Screening of gold-doped crystals for a given substitution energy

We sought the crystal among 14 gold-doped crystals whose substitution energy is 3.266 eV, within 0.200 eV. The substitution energy was calculated for one candidate at a time with r2SCAN+rVV10 in the unnamed plane-wave code.

For each candidate, the distance to the site's neighbours has been calculated previously. The values are collected below.

```
candidate	crystal structure	defect	mean distance to neighbours (Å)
InCuSe2	I-42d	Au-doped, cell of 32 atoms	2.57
Sb2S3	Pnma	Au-doped, cell of 40 atoms	2.51
ZnS	R3m	Au-doped, cell of 30 atoms	2.44
AlPd	CsCl type	Au-doped, cell of 32 atoms	2.68
Co3IrSi4	R3	Au-doped, cell of 32 atoms	2.63
Pt2Ge	P-62m	Au-doped, cell of 27 atoms	2.86
Ge2Sb2Te5	P-3m1	Au-doped, cell of 36 atoms	2.66
BiFeO3	R3c	Au-doped, cell of 40 atoms	2.16
Ge3N4	P6_3/m	Au-doped, cell of 42 atoms	2.08
Ti	hcp	Au-doped, cell of 36 atoms	2.89
CuPt7	Fm-3m	Au-doped, cell of 32 atoms	2.77
ThOs2Si2	I4/mmm	Au-doped, cell of 25 atoms	2.53
CoSi	P2_13	Au-doped, cell of 32 atoms	2.61
VPt3	I4/mmm	Au-doped, cell of 32 atoms	2.77
```

In earlier results for gold-doped crystals, crystals whose distance to the site's neighbours is larger mostly have a lower substitution energy. We rely on this trend when selecting candidates. The first candidate was Au-doped Sb2S3, with a substitution energy of 1.873 eV. Since the value was below the target, we chose a crystal with a smaller distance to the site's neighbours. The choice was Au-doped ZnS, at 2.44 Å, which gave 3.129 eV. It is therefore the crystal that was looked for. The search required two runs.